Here the question is which of 11 crystals of two elements reaches a transverse speed of sound of 2.0 km/s, within 0.1 km/s. We answer it by calculating one candidate after another with PET-OMat-S in UPET.

The table below collects the mean nearest-neighbour distance of every candidate, taken from earlier calculations.

| candidate | structure | mean nearest-neighbour distance (Å) |
|---|---|---|
| SiSn | P6_3mc | 2.627 |
| InNi | CsCl type | 2.726 |
| HfNb | P2_1/m | 2.865 |
| SiC | P-6m2 | 1.770 |
| Ru3W | Pmmm | 2.695 |
| V3Cu2 | I4/mmm | 2.537 |
| TiAs | P6_3/mmc | 2.567 |
| SeS3 | Im-3m | 2.653 |
| CdS | rock salt | 2.752 |
| Ge3As4 | P-43m | 2.512 |
| Ta2Mo | P-3m1 | 2.777 |

Earlier results for crystals of two elements show that those with a larger mean nearest-neighbour distance mostly have a lower transverse speed of sound, and this guides the choice of the next candidate. We begin with Ru3W and obtain 3.2 km/s. The value lies above the target, and HfNb, with a larger mean nearest-neighbour distance of 2.865 Å, comes next. The calculation yields 1.6 km/s. The last two results, joined by a straight line, reach the target at a mean nearest-neighbour distance of about 2.823 Å. Next comes Ta2Mo, the closest left at 2.777 Å, which gives 2.0 km/s. This crystal is the one the search looks for, so the search ends.